### Locating a target density among crystals that contain silicon

A density of 5.49 g/cm³, to within 0.40 g/cm³, is the aim of a search among 10 crystals that contain silicon. Candidates are calculated one at a time with PBEsol in VASP.

The table below gives the mean atomic mass, which is known beforehand for each candidate.

```
candidate     structure  mean atomic mass (u)
Si2PbC3          P6_3mc                  49.9
Si5Ge4Sn3          P3m1                  65.6
Pt2Si      antifluorite                 139.4
LaIr3SiGe      P6_3/mmc                 136.0
NiRu3Si4             Pm                  59.3
HfTiSi3Ge            Cm                  63.9
ZrSi2GeO8          P2/m                  29.0
Zr2SiN4          spinel                  38.1
V3CoNi3Si            Pm                  52.0
BeSiN2           Pca2_1                  16.3
```

Earlier results for crystals that contain silicon indicate that a higher mean atomic mass mostly comes with a higher density, and the candidates are chosen with this in mind. A density of 13.29 g/cm³ is obtained for the first candidate, LaIr3SiGe. The result exceeds the target, and a candidate with a lower mean atomic mass is therefore chosen, namely V3CoNi3Si (52.0 u). It yields 7.56 g/cm³. The last two results, joined by a straight line, suggest a mean atomic mass of about 21.7 u. Among those left, BeSiN2 (16.3 u) is closest, and it gives 3.18 g/cm³. A mean atomic mass of about 35.1 u is estimated for the target by a straight line through the last two points. Zr2SiN4, with 38.1 u, comes nearest and yields 5.41 g/cm³. The target is met by this crystal, so no further candidates are examined.